Calculations with PBEsol in the unnamed plane-wave code are used to identify the biaxial strain in the (001) plane that brings the minimum direct gap of MgZnO2 (C2/m) to 2.169 eV, within 0.030 eV. The set of permitted settings comprises -1.5, 0, +1.5 and +3 % and nothing beyond these.

At +3 %, the first run produces a value of 1.996 eV. At the limit of the range the value obtained was lower than required. The search therefore moves inward to 0 %, for which the calculation gives 2.373 eV. A linear estimate based on the last two results places the target near +1.6 %. The run is therefore made at +1.5 %, the closest available setting, and yields 2.176 eV. The target is thereby reached within the tolerance, and the search closes after three runs.